**Tuning the maximum zone-centre phonon frequency without LO shift of Al2AsP (R3m) by biaxial strain in the (0001) plane**

We search for the biaxial strain in the (0001) plane at which the maximum zone-centre phonon frequency without LO shift of Al2AsP (R3m) reaches 411.5 cm⁻¹ within 0.6 cm⁻¹, computing each run with PBEsol in Quantum ESPRESSO 7.5. Runs are possible only at -1, 0, +1 and +2 %, and the search therefore stays within this set.

Starting at 0 %, we find 417.2 cm⁻¹. The result exceeds the target. We test −1 % to learn which way the value moves and get 422.3 cm⁻¹. From a linear estimate through the last two points, the target lies at about +1.1 %. At the nearest setting, +1 %, we find 413.9 cm⁻¹. The last two runs define a line that meets the target at roughly +1.6 %. We take the nearest setting, +2 %, and get 411.1 cm⁻¹. This lies within the tolerance, and the search ends after four runs.